Using PBEsol in Quantum ESPRESSO, I searched 12 crystals of the Cu3Au type for a product of resistivity and mean free path of 16.5 ×10⁻¹⁶ Ω m², within 0.4 ×10⁻¹⁶ Ω m², one calculation at a time. Before choosing, it helps to look at the volume per atom of the candidates, which earlier calculations have already supplied. The table below gathers them.

| candidate | volume per atom (Å³) |
|---|---|
| RhRu3 | 13.4 |
| Al3Ni | 13.8 |
| Ca3Li | 36.1 |
| YPt3 | 16.7 |
| Li3Si | 15.0 |
| AgMo3 | 15.4 |
| CaLi3 | 26.6 |
| PdRu3 | 13.6 |
| Ag3Pd | 16.1 |
| AgAu3 | 16.8 |
| CuAg3 | 15.4 |
| LiAu3 | 15.8 |

Earlier results offer a useful hint for crystals of the Cu3Au type. Those with a larger volume per atom mostly also have a larger product of resistivity and mean free path, so I chose with that in mind. First up is AgMo3, with a product of resistivity and mean free path of 7.4 ×10⁻¹⁶ Ω m². The value is too low, so the next candidate has a larger volume per atom: Ca3Li, at 36.1 Å³, giving 16.6 ×10⁻¹⁶ Ω m². That meets the target of 16.5 ×10⁻¹⁶ Ω m², so this crystal is the one.